For Zr2Hf3Se10 (P-3m1), the biaxial strain in the (0001) plane is varied until the density reaches 6.93 g/cm³ within 0.01 g/cm³, with each run calculated by PBE+D3(BJ) in VASP. The choice is limited to -0.5, 0, +0.5 and +1 %, because runs were possible only at these settings.

We start at 0 %, which gives 6.87 g/cm³.
Up to this point the value was too low. It is known that stretching a crystal usually lowers its density, so the search moved to −0.5 % and obtained 6.93 g/cm³.
The result lies close enough to 6.93 g/cm³ to count as a match, and the search stopped here.